We search for the pressure that sets the minimum direct gap of LiZnF3 (Cmcm) to 4.83 eV within 0.03 eV. Each run uses revPBE in GPAW. Structural relaxation preceded these calculations and used PBE. Calculations are available only at 0, 4, 8 and 16 GPa.

We begin with 0 GPa, which gives 4.62 eV.
A value that is too low results from the first, extreme setting. Only the settings on one side stay in play. 4 GPa follows and gives 4.83 eV.
The target, 4.83 eV, is thus met within the tolerance. In total the search took two runs.